Among 11 crystals that contain gallium, one with a minimum direct gap of 2.203 eV, within 0.100 eV, is wanted. The calculations are done with HSE06 in the unnamed code, candidate by candidate. Note the two steps: the structures were relaxed with PBEsol, and the properties were calculated afterwards with a different method.

We already have the mean atomic mass for all candidates, as listed below.

```
candidate	structure	mean atomic mass (u)
Y2GaInN4	R3m	52.30
Ga2AsP	F-43m	61.34
Y2AlGaN4	R3m	41.32
Ga3Sb2As	I-4m2	87.94
Al2Ga3As5	R3m	63.77
Ga3AlN4	P3m1	36.52
Al2Ga3Sb5	R3m	87.19
GaIn3N4	R3m	58.78
Al2Ga3P5	R3m	41.80
Sc6GaN7	C2/m	31.25
ScGa3O6	Cm	35.01
```

In earlier results for crystals that contain gallium, the mean atomic mass and the minimum direct gap mostly move in opposite directions, so a higher mean atomic mass points to a smaller minimum direct gap. This guides the choice.

For Al2Ga3Sb5, the first candidate, the calculated minimum direct gap is 1.117 eV.

Since the result is below the target, we look for a lower mean atomic mass. Al2Ga3As5, at 63.77 u, gives 1.777 eV.

From a linear estimate, a mean atomic mass of about 48.65 u should hit the target. Of the remaining crystals, Y2GaInN4 is closest at 52.30 u, and its result is 2.269 eV.

Y2GaInN4 meets the target with 2.269 eV, after three runs.